CaLaAlO4 (I4mm): search over biaxial strain in the (110) plane for a target minimum direct gap

Question for this entry: at which biaxial strain in the (110) plane does the minimum direct gap of CaLaAlO4 (I4mm) come to 3.637 eV (within 0.010 eV)? I answer it with r2SCAN runs in VASP. The structures are not relaxed at this level. I took them from a PBE relaxation done beforehand. Runs are possible at 0, +1, +2 and +3 % and at no other setting.

I started at +2 % and got 3.735 eV. Above target. One run is not enough to choose a direction, so next is +1 %, giving 3.830 eV. Drawing a straight line through the last two points puts the target near +3.0 %. At +3 %, the nearest available, the result is 3.639 eV. Close enough to 3.637 eV. Search done.